Calculations with PBE+D3(BJ) in CP2K are used to find the biaxial strain in the (0001) plane at which Ba2SO (R-3m) has a volume per atom of 27.65 Å³, within 0.05 Å³. Runs are restricted to -1, 0, +1 and +2 %.

A first run is made at 0 % and gives 26.97 Å³. The value obtained so far is too low. Since stretching a crystal usually gives it more volume, +2 % was run next, and 27.64 Å³ was obtained. This is within the tolerance, and the search ends after two runs.